The question is at which pressure the mean nearest-neighbour distance of ZnCd3S4 (P-43m) reaches 2.321 Å, within 0.003 Å. I answered it with LDA calculations in Quantum ESPRESSO. The runs are limited to 0, 1.5, 3, 4.5 and 6 GPa.

At 0 GPa, the first result is 2.381 Å. The current value is too high. The relevant fact here is that pressure usually brings the atoms closer together. Following it, the next setting is 3 GPa. That run gives 2.349 Å. Drawing a straight line through the last two points puts the target near 5.6 GPa. The nearest setting I can use is 6 GPa. It gives 2.322 Å. This one is within the tolerance. The search is finished.